For SiO2 (rutile), the pressure is sought at which its lattice parameter a comes to 4.182 Å, within 0.002 Å, by means of PBEsol calculations performed with GPAW. Calculations are available only at 0, 2.5, 5 and 7.5 GPa, so the answer can be given only in terms of these settings.

The search begins at 0 GPa, where the calculation yields 4.210 Å. The value obtained so far is too high, and since pressure usually shortens the lattice parameters, the next run was placed at 2.5 GPa, which gave 4.195 Å. A straight line through the last two runs reaches the target at about 4.7 GPa. The nearest available setting is 5 GPa, which gives 4.182 Å. With this value inside the tolerance, the search is complete, having taken three runs in total.